I want the strain along [100] under uniaxial stress at which W3MoO12 (Cm) has a density of 6.112 g/cm³, to within 0.005 g/cm³. To find it, I run PET-OMat-S calculations in UPET 0.3.1. Runs are only possible at -2.4, -1.2, 0, +1.2 and +2.4 %.

At +1.2 % I obtain 6.036 g/cm³. So far the value is too low. From physics, stretching a crystal usually lowers its density. I therefore continue with −1.2 %, and the result is 6.087 g/cm³. The straight line through the last two runs crosses the target at about −2.4 %. I therefore calculate at −2.4 %, the nearest setting, which yields 6.110 g/cm³. That is close enough to the target of 6.112 g/cm³, and I stop.